At which pressure does the lattice parameter a of MgZnSn2O4 (P4/nmm) come to 3.8547 Å, within 0.0020 Å? We answer this with MACE-MPA-0+D3(BJ) calculations in MACE 0.3.16. Runs are available at 0, 1, 2, 3 and 4 GPa and at no other setting.

We start at 0 GPa and obtain 3.8795 Å.

It is known that pressure usually shortens the lattice parameters. As the present result is too high, the search continues with 2 GPa and finds 3.8550 Å.

That meets the target of 3.8547 Å within the tolerance, and the search stops after two runs.